Dependence of the band gap of LuF3 (P-3c1) on the strain along [0001] under uniaxial stress

The question here is which strain along [0001] under uniaxial stress gives LuF3 (P-3c1) a band gap of 8.121 eV, within 0.006 eV. It is answered by a series of PBE+D3 calculations in CP2K. The atomic positions and cell shapes were optimized in advance with another method, PBEsol. Calculations are available only at the settings 0, +1.2, +2.4 and +3.6 %.

The initial run is made at +3.6 % and gives 8.075 eV. The result of the first run, made at an end of the range, is too low. Only settings on one side are left, and +2.4 % comes next, giving 8.118 eV. Since this value is within the tolerance of the target value, no further runs are needed.